For Cu2O (Pn-3m), the biaxial strain in the (110) plane is sought at which the band gap equals 0.904 eV, with a tolerance of 0.007 eV. The values are obtained from calculations with GLLB-SC in GPAW. The crystal structures used in these calculations had previously been relaxed with PBE. Calculations can be performed only at the following settings: 0, +0.8, +1.6 and +2.4 %.

The search begins at +2.4 %, where the result is 0.853 eV. Because the initial run employed an extreme setting and its result fell short of the target, the search can continue in one direction only. The setting +0.8 % is taken next and yields 0.952 eV. According to a linear estimate from the last two runs, the target lies at about +1.58 %. The calculation is carried out at +1.6 %, the nearest available setting, and produces 0.905 eV. This value lies within the tolerance, and the search concludes.